**Searching crystals that contain silicon for a target density**

Which of 12 crystals that contain silicon has a density of 3.85 g/cm³, within 0.20 g/cm³? Density is calculated one candidate at a time with PBE in the unnamed plane-wave code.

Known mean atomic mass of the candidates:

<table>
<tr><th>candidate</th><th>mean atomic mass (u)</th></tr>
<tr><td>Co2PtRuSi8 (Pmm2)</td><td>53</td></tr>
<tr><td>TaSi7C8 (R3m)</td><td>30</td></tr>
<tr><td>Co2SiGe (P2_1)</td><td>55</td></tr>
<tr><td>ZrTiV2Co4Si4 (Pm)</td><td>49</td></tr>
<tr><td>TaSiC2 (P3m1)</td><td>58</td></tr>
<tr><td>HfTi3Si4 (Pmmm)</td><td>54</td></tr>
<tr><td>V3WSi8 (Immm)</td><td>47</td></tr>
<tr><td>HfSi5C6 (Pm)</td><td>33</td></tr>
<tr><td>Co4SiGe3 (R3)</td><td>60</td></tr>
<tr><td>Si3PbO8 (Cmmm)</td><td>35</td></tr>
<tr><td>CaZrSi2 (Amm2)</td><td>47</td></tr>
<tr><td>SiO2 (I4_1/amd)</td><td>20</td></tr>
</table>

Earlier results for crystals that contain silicon show that those with a higher mean atomic mass mostly have a higher density. This guides the choice.

First candidate: Co4SiGe3, density 8.30 g/cm³. This is too high, so a crystal with a lower mean atomic mass is taken next: SiO2, whose mean atomic mass is 20 u. It gives 3.77 g/cm³. That meets the target. The search ends with this crystal after two runs.